### Finding the biaxial strain in the (100) plane that gives Sc5InN6 (C2/m) its wanted mean nearest-neighbour distance

For Sc5InN6 (C2/m), we search for the biaxial strain in the (100) plane that brings the mean nearest-neighbour distance to 2.2228 Å, within 0.0010 Å. Each run uses PBEsol in Quantum ESPRESSO. The available runs use -1, -0.5, 0, +0.5 and +1 %, and nothing lies in between.

The search begins at +0.5 %, which gives 2.2192 Å. The current result is too low. Since stretching a crystal usually moves its atoms apart, the next run moves to +1 %, which gives 2.2235 Å. This meets the target of 2.2228 Å within the tolerance, after two runs in total. Exactly 2.2228 Å would correspond to about +0.919 %, interpolating between the runs.